In search of the right share of Ga replaced by Al: the band gap of Ga5InN6 (Cm)

At which share of Ga replaced by Al does the band gap of Ga5InN6 (Cm) reach 2.40 eV, within 0.03 eV? Calculations with PBEsol in the unnamed plane-wave code are used to answer this question. Within this study, a crystal can be computed at 0, 20, 60, 80 and 100 % only.

The first run, at 100 %, gives 2.46 eV.

Since the first run already used an extreme setting and its result came out too high, there was no choice about the direction of the next step. That step was 80 %, with a result of 2.30 eV. Between the neighbouring settings 80 % and 100 %, the results straddle 2.40 eV, and neither is close enough to count as a success. Of the two, 100 % comes nearer, giving 2.46 eV. A linear estimate places the target at roughly 92 %.